The question addressed here is which of 12 crystals that contain germanium has an effective electron mass of 0.369 mₑ, within 0.010 mₑ. The effective electron mass is calculated with PBE in CP2K for one candidate at a time. Structural relaxation had been performed earlier with PBEsol, and the resulting crystal structures were used as they were. Previous calculations supply the minimum direct gap of all candidates considered here, which are listed in the following table.

```json
[
  {"candidate": "GeSn5N8 (F-43m)", "minimum direct gap (eV)": 0.4},
  {"candidate": "Hf4SiGeSn2O16 (P-4m2)", "minimum direct gap (eV)": 3.4},
  {"candidate": "Hf2SiGeO8 (Pmmm)", "minimum direct gap (eV)": 1.6},
  {"candidate": "Mg2SiGeO6 (R3)", "minimum direct gap (eV)": 4.8},
  {"candidate": "Si7GeC8 (P3m1)", "minimum direct gap (eV)": 3.6},
  {"candidate": "Zr2GeSnO8 (P-4m2)", "minimum direct gap (eV)": 1.0},
  {"candidate": "Mg2GeSnN4 (Pc)", "minimum direct gap (eV)": 2.0},
  {"candidate": "ZrHfGe2O8 (Pmm2)", "minimum direct gap (eV)": 1.1},
  {"candidate": "ScInSiGeO7 (P1)", "minimum direct gap (eV)": 3.4},
  {"candidate": "HfGe5N8 (R-3m)", "minimum direct gap (eV)": 0.9},
  {"candidate": "Ge3SnO8 (Immm)", "minimum direct gap (eV)": 1.2},
  {"candidate": "SiGeO4 (Pmn2_1)", "minimum direct gap (eV)": 2.8}
]
```

The choice of candidates is guided by earlier results for crystals that contain germanium, in which the effective electron mass is mostly larger where the minimum direct gap is larger. For the first candidate, Zr2GeSnO8, the result is 0.285 mₑ. The result is too low, so a candidate with a larger minimum direct gap is needed, and Mg2GeSnN4, at 2.0 eV, gives 0.211 mₑ. Contrary to what the rule of thumb suggests, the value for Mg2GeSnN4 lies further from the target, and the minimum direct gap clearly does not account for everything. The search proceeds nonetheless. Because the value is below the target, Si7GeC8 is tried next, since its minimum direct gap of 3.6 eV is larger. It returns 0.362 mₑ. This is accordingly the crystal that the search set out to find.